Our task is to find the share of P replaced by As for which the lattice parameter a of LiZnP (half-Heusler) comes to 5.788 Å, allowing a deviation of 0.010 Å. The calculations are done with PBE in Quantum ESPRESSO 7.5. The calculations can only be run at the following settings: 0, 25, 50, 75 and 100 %.

At 0 %, the starting point, the calculation yields 5.745 Å. With the starting setting at one extreme and its result too low, the remaining options all lay in one direction. Following that direction, 25 % was run next and gave 5.791 Å.

That is close enough to the target of 5.788 Å, and no further runs were needed. In total the search took two runs. To reach 5.788 Å exactly, one would need about 23.4 %, as interpolation between the runs shows.